To find which of 12 crystals of two elements reaches a volume per atom of 11.26 Å³ within 0.40 Å³, the candidates are calculated one by one with revPBE+D3(BJ) in VASP 6.6.1.

The following table gives the known mean atomic mass of every candidate.

| candidate | structure | mean atomic mass (u) |
|---|---|---|
| Al2O3 | R-3 | 20.4 |
| TiC | WC type | 29.9 |
| WSi2 | P6_222 | 80.0 |
| CrF2 | CdI2 type | 30.0 |
| FePt | P4/mmm | 125.5 |
| HoSe | CsCl type | 122.0 |
| BN | R3m | 12.4 |
| TaS2 | CdI2 type | 81.7 |
| AlNi3 | Cu3Au type | 50.8 |
| BN | wurtzite | 12.4 |
| Co2As | P-6m2 | 64.3 |
| PbF2 | fluorite | 81.7 |

Within crystals of two elements, earlier results show that the volume per atom is mostly larger where the mean atomic mass is higher. This tendency guides the selection.

The first candidate is BN (wurtzite), with a volume per atom of 5.86 Å³. Too low a result points to a higher mean atomic mass, and Co2As, at 64.3 u, is calculated next, yielding 11.51 Å³. Since the result is close enough to the target of 11.26 Å³, this is the crystal sought, found after two runs.